The aim is to set the share of Se replaced by S so that Rb2Se (antifluorite) reaches a volume per atom of 38.09 Å³, to within 0.20 Å³. Calculations with PET-MAD-S 1.6+D3(BJ) in UPET 0.3.1 are used for this. Only a fixed set of settings is allowed: 0, 25, 50, 75 and 100 %.

To begin, we take 75 %. This yields 38.96 Å³. The value is above the target. To find out which way to move, we add a run at 50 %. This gives 40.00 Å³. From the last two runs, a linear estimate gives roughly 96 %. The closest setting we can use is 100 %. There the value is 37.96 Å³. At 100 % the result, 37.96 Å³, is on target. We stop here, after three runs.